Among 10 crystals of space group Immm, we look for one with a density of 7.26 g/cm³ within 0.20 g/cm³. The density is calculated for one candidate at a time with PBEsol in Quantum ESPRESSO. The table gives the known mean atomic mass for every candidate.

| candidate | mean atomic mass (u) |
|---|---|
| ZrTaSi2 | 82 |
| TiTaSi2 | 71 |
| NiCu2 | 62 |
| HfTaSi2 | 104 |
| Al2Cu | 39 |
| Li2PdS2 | 37 |
| ZrNb4N5 | 53 |
| Ca2Hf4ZnSnO12 | 59 |
| Ge3PbO8 | 46 |
| GaIn2N3 | 57 |

The choice of candidates is guided by earlier results for crystals of space group Immm. In these, the density is mostly higher when the mean atomic mass is higher.

The search starts with TiTaSi2, which gives 7.99 g/cm³. The value lies above the target. The next choice is NiCu2, with a lower mean atomic mass of 62 u. It gives 9.44 g/cm³. The rule of thumb fails for NiCu2, whose result moved away from the target. The mean atomic mass does not account for everything. Since the value is too high, Al2Cu is taken next for its lower mean atomic mass of 39 u. The result is 4.58 g/cm³. A linear estimate from the last two results places the target near a mean atomic mass of 52 u. The closest remaining candidate is ZrNb4N5, at 53 u, which gives 8.23 g/cm³. The last two results, joined by a straight line, point to a mean atomic mass of about 49 u. Ge3PbO8 is nearest among those left (46 u) and gives 7.24 g/cm³. This value is within the tolerance. The search ends with this crystal, after five runs.